Let us find the biaxial strain in the (001) plane at which Zr2FeSe2S2 (Cm) reaches a strain normal to the plane of 0.43 %, to within 0.08 %. We try settings one at a time, calculating each with VASP 6.6.1 at the PBE level. The available settings are limited to -1, -0.5, +0.5 and +1 %.

We start at +0.5 %. The result is −0.37 %.

The current value is too low, and a crystal that is stretched in a plane usually gets thinner across it. Both together point to −0.5 % as the next setting. Running it gives 0.40 %. This meets the target of 0.43 % within the tolerance, which took two runs in all.